Target: an effective hole mass of 0.98 mₑ for La3AgGeS7 (P6_3), within 0.01 mₑ. Parameter: biaxial strain in the (0001) plane. Method: PBE in VASP 6.6.1. Settings other than -2, -1, 0, +1 and +2 % cannot be run.

At +1 %, the calculated value is 1.13 mₑ. The value lies above the target. To fix the direction, a further run at -1 % is made. It gives 1.07 mₑ.

Direction correct, step insufficient. The next run at -2 % gives 0.99 mₑ. This meets the target of 0.98 mₑ within the tolerance, and the search stops here.